Which biaxial strain in the (001) plane brings the maximum atomic spin moment of BaNi3O4 (Cmmm) to 0.589 μB, within 0.030 μB? LDA calculations in SIESTA 5.4.2 give the answer. All crystal structures had been relaxed with another method, r2SCAN, before these runs. Settings are limited to -4.5, -3, -1.5 and 0 %.

First run at 0 %: 0.658 μB.
Because the first run already sits at the end of the available range and its result is too high, the search continues on the one remaining side with -3 %, which yields 0.335 μB.
Since the results at -3 % and 0 % bracket the target, -1.5 % is tried next and gives 0.492 μB.
The results for -1.5 % and 0 % lie on either side of the target 0.589 μB, but neither is within tolerance. The closest is 0 % at 0.658 μB. A straight line between the two results reaches the target at about -0.6 %.